## Which of the crystals that contain silicon has the wanted elastic constant C11?

In this exercise, the elastic constant C11 of 14 crystals that contain silicon is calculated one at a time with PET-OMat-S in UPET until one comes within 10.0 GPa of 230.6 GPa.

The table below lists the volume per atom of every candidate, taken from earlier calculations.

\begin{tabular}{lr}
\hline
candidate & volume per atom (Å³) \\
\hline
ZnSiO3 (R-3) & 9.3 \\
WSiN2 (P3m1) & 10.6 \\
Si14GeSn (P-42m) & 21.4 \\
Co3PdSi4 (R3) & 11.7 \\
NbSi4C5 (P3m1) & 11.3 \\
Ta6AlSiC4 (P-6m2) & 13.2 \\
TaWSiC (R3m) & 13.6 \\
SiGe2Pb3 (P3m1) & 32.6 \\
ZrSi5C6 (P3m1) & 11.4 \\
ZrMoSiC (R3m) & 14.6 \\
HfSi2C3 (P3m1) & 12.4 \\
Li2ZnSi3 (P3m1) & 15.6 \\
ZrSiS4 (R-3m) & 18.1 \\
NbCoNiSi2 (I-4m2) & 12.9 \\
\hline
\end{tabular}

Earlier results for crystals that contain silicon show that those with a larger volume per atom mostly have a lower elastic constant C11, and this guides the choice.

We start with ZrSi5C6. Its elastic constant C11 comes out as 392.9 GPa.

Too high. A larger volume per atom is needed, so ZrSiS4 (18.1 Å³) is next, giving 83.8 GPa.

Next, a linear estimate from the last two results gives a volume per atom of about 14.9 Å³, so ZrMoSiC (14.6 Å³) is calculated. It gives 225.4 GPa.

Here the search ends, since this is the crystal we wanted.